The question is at which strain along [010] under uniaxial stress the uniaxial stress of Rb2NiTe2 (Immm) reaches -0.552 GPa, within 0.050 GPa. Calculations with AM05 in SIESTA answer it. Runs are available only at -2, -1, +1 and +2 %.

The search starts at -1 %. The result is -0.267 GPa. The last result was too high. The next setting was chosen on the side indicated by a known effect. That effect is that more stretching needs more tensile stress. With -2 %, the value is -0.545 GPa. No further runs are needed. The tolerance is met.